### Screening of sheets that contain hafnium for a chosen value of the work function

Which of 16 sheets that contain hafnium reaches a work function of 4.74 eV within 0.04 eV? I address this with PBE+D3(BJ) calculations in GPAW 26.7.0, one candidate after another.

For each candidate, earlier calculations provide the mean nearest-neighbour distance, which I list below.

| candidate | form | mean nearest-neighbour distance (Å) |
|---|---|---|
| ZrHfAs2Br2 | 2 layers | 2.676 |
| ZrHfNbS6 | single layer | 2.506 |
| Zr2HfVSe8 | single layer | 2.599 |
| ZrHf2Te3Se3 | single layer | 2.738 |
| ZrHf2TaSe8 | 2 layers | 2.637 |
| HfTiSe2S2 | 3 layers | 2.496 |
| HfTiTe2Se2 | single layer | 2.663 |
| HfTaTe2S2 | 2 layers | 2.600 |
| Hf3TaSe7S | single layer | 2.590 |
| Hf2TiSe6 | 2 layers | 2.596 |
| HfTeS | turned 180°, S over Hf | 2.665 |
| HfNbS4 | 2 layers | 2.488 |
| Hf3SnSe8 | 2 layers | 2.681 |
| Hf3Te2Se2S2 | 2 layers | 2.628 |
| Hf2VS6 | 2 layers | 2.453 |
| HfTe2 | parallel, Te over a deeper Te | 2.873 |

For sheets that contain hafnium, earlier results indicate that the work function is mostly smaller where the mean nearest-neighbour distance is larger. This guides my choice.

I start with Hf3Te2Se2S2, whose work function comes out as 4.92 eV. The result exceeds the target. I therefore choose Hf3SnSe8, whose mean nearest-neighbour distance is larger at 2.681 Å, and obtain 5.72 eV. With Hf3SnSe8, the value moved away from the target. Evidently the mean nearest-neighbour distance is not the only factor at play. Since the value is too high, the next candidate should have a larger mean nearest-neighbour distance. I take HfTe2 (2.873 Å), which yields 4.75 eV. The value agrees with 4.74 eV within the tolerance, so this crystal is the answer to the search.